Screening crystals that contain nickel for a target Debye temperature

10 crystals that contain nickel are candidates. Goal: Debye temperature 320 K within 10 K. The Debye temperature of each is computed in turn with SevenNet-l3i5 in SevenNet. The table below lists the mean nearest-neighbour distance of every candidate, taken from earlier calculations.

```
candidate,mean nearest-neighbour distance (Å)
CoNi2AuSi4 (Pm),2.3020
Zr2ZnNiGe2 (Immm),2.6080
Al2CoNi (Cm),2.4463
Cr3NiPb4 (P-3m1),2.7922
Li3Mg2In2Ni (P-4m2),2.7826
NiCuSn8 (C222),2.7565
Al8Co3Ni5 (Pmmm),2.4792
ZnNiB (Pmn2_1),2.0943
Ni3IrSi4 (Pm),2.3176
CoNi2IrSi4 (Pm),2.3092
```

The choice relies on earlier results for crystals that contain nickel: where the mean nearest-neighbour distance is larger, the Debye temperature is mostly lower.

First candidate: Al8Co3Ni5. Its Debye temperature is 436 K.

Above target. NiCuSn8, whose mean nearest-neighbour distance is larger at 2.7565 Å, gives 123 K.

A straight line through the last two results puts the target at a mean nearest-neighbour distance of about 2.5820 Å. Nearest among those left: Zr2ZnNiGe2 (2.6080 Å), giving 330 K.

With a target of 320 K, this crystal meets the criterion, and no further crystals are needed.